Here is a search problem. For WGe (P2_13), at which thickness of a film with (001) faces does the density of states near the Fermi level come to 0.484 states/eV per atom within 0.005 states/eV per atom? The runs use r2SCAN in the unnamed code. For this exercise, a calculation can be done at 5, 7.5, 10 and 12.5 Å, but not in between or beyond these values.

The first run, at 7.5 Å, gives 0.468 states/eV per atom. Since the result is too low and one point says nothing about the trend, we also try 12.5 Å. This gives 0.513 states/eV per atom. Since the target falls between the runs at 7.5 Å and 12.5 Å, the next setting is 10 Å, in between. The result is 0.482 states/eV per atom. That is close enough to the target of 0.484 states/eV per atom, and we can stop.